This report tracks a search for the biaxial strain in the (100) plane that brings the mean nearest-neighbour distance of Cd3HgSe2S2 (Pmm2) to 2.580 Å within 0.001 Å, using PBEsol in VASP 6.6.1. Calculations can be run at -1.5, -0.75, 0, +0.75 and +1.5 % and at no other settings.

The first run, at 0 %, gives 2.574 Å. The value so far is too low. Since stretching a crystal usually moves its atoms apart, the next run used +1.5 %, which gave 2.585 Å.

By a straight line through the last two points, the target lies near +0.82 %. At +0.75 %, the closest available, the result is 2.579 Å. This is within tolerance of the target, so the search ends.